This search looks for the strain along [100] under uniaxial stress giving Ge2SiN4 (P2_1/m) a transverse strain of -0.55 %, with a tolerance of 0.06 %. Each run is a PBEsol calculation in GPAW 26.7.0. Only -2, -1, +1 and +2 % are on offer as run settings.

A first calculation at -2 % comes out at 0.60 %. Because a crystal that is stretched in one direction usually shrinks across it, and the current value is too high, +1 % is the setting to try next. It gives -0.30 %.

The last two runs, joined by a straight line, point to roughly +1.8 %. Running at +2 %, the nearest available, gives -0.59 %. Inside the tolerance, so no further runs are needed. Three runs in all.